**The Young's modulus of crystals of space group Pmmm that contain oxygen and the choice of a crystal**

Here the search runs over 8 crystals of space group Pmmm that contain oxygen. The aim is a Young's modulus of 230.9 GPa, within 4.0 GPa, and each candidate is calculated separately with MACE-MPA-0 in MACE 0.3.16. We begin from the mean nearest-neighbour distance of the candidates, available from earlier calculations and listed below.

```
candidate   mean nearest-neighbour distance (Å)
BaSrZrRuO6                                2.212
GeSnO4                                    1.975
InSnBrO3                                  2.154
TaNbO4                                    2.017
CdCoO2                                    2.173
HfTiNbVO8                                 2.001
Zr2TiNbO8                                 2.055
Re3MoO12                                  1.890
```

For crystals of space group Pmmm that contain oxygen, previous results indicate that the mean nearest-neighbour distance and the Young's modulus tend to move in opposite directions, those with a larger mean nearest-neighbour distance mostly having a lower Young's modulus. We use this to pick candidates. For Zr2TiNbO8, the first candidate, the calculation gives a Young's modulus of 221.2 GPa. To bring the value up, we move to a smaller mean nearest-neighbour distance and take HfTiNbVO8, at 2.001 Å. The calculation gives 228.5 GPa. Since the result is within the tolerance, the search has found its crystal.